Selection of a crystal with a target transverse speed of sound from crystals of three elements

Among 14 crystals of three elements, the one with a transverse speed of sound of 4.498 km/s, within 0.100 km/s, is sought. The transverse speed of sound is calculated with WC in SIESTA for one candidate at a time.

For each candidate, the volume per atom obtained in earlier calculations is shown below.

```
candidate,volume per atom (Å³)
LiAg2Br3 (Cmmm),22.7
CaMg2As2 (P-3m1),23.2
Sn2SeS3 (R-3m),24.3
ZnCdO2 (Pmc2_1),13.7
Pb2SeS (R-3m),27.6
GaIn3Sb4 (P-43m),33.7
KNbO3 (R3m),12.9
MgZn2Se3 (I-4m2),24.2
HgCdSe2 (P-4m2),29.3
BaCu2Se2 (I4/mmm),21.2
Cs2IBr (Heusler),41.7
CaAl2C2 (P2/m),14.6
BaLi2Se2 (I4/mmm),22.7
FeRuS4 (P2/m),14.3
```

Earlier results for crystals of three elements show that those with a larger volume per atom mostly have a lower transverse speed of sound. This is used to guide the choice of candidates.

For CaMg2As2, the first candidate, the calculated transverse speed of sound is 3.330 km/s.

A smaller volume per atom is sought in the next candidate because the last result lies below the target. This leads to CaAl2C2, with 14.6 Å³, which gives 4.567 km/s.

The target is thereby met within the tolerance, and this crystal is taken as the one looked for.